This section determines the biaxial strain in the (001) plane at which the mean nearest-neighbour distance of In2AsP (P-4m2) equals 2.5746 Å to within 0.0010 Å, using LDA calculations in CP2K. Runs can be performed at -1, 0, +1 and +2 % and at no other settings.

The first run, at 0 %, gives 2.5665 Å. The current value is too low. It is known that stretching a crystal usually moves its atoms apart. The search therefore moves to +1 %, which yields 2.5740 Å. The result is within the tolerance, so the search is complete after two runs.